## Screening crystals of space group P-1 by volume per atom

Our goal is a volume per atom of 13.62 Å³, within 0.30 Å³, among 9 crystals of space group P-1. We compute the volume per atom of one candidate after another with PBE in GPAW 26.7.0. For each candidate, the table gives the known mean atomic mass.

```
candidate  mean atomic mass (u)
BiSbP2O10                    39
AgSnF6                       43
AgGeF6                       37
MnAlO3                       26
AgPbF6                       54
TiWMoSnS8                    59
AgSiF6                       31
Li9Al4                       13
Rb4SnO4                      58
```

For crystals of space group P-1, earlier results link a higher mean atomic mass to a larger volume per atom in most cases. We let this steer the search. For MnAlO3, our first candidate, the volume per atom is 9.75 Å³. That is too low, so we turn to a crystal with a higher mean atomic mass: BiSbP2O10, with 39 u. It gives 13.63 Å³. This is the crystal we are looking for, so the search stops here.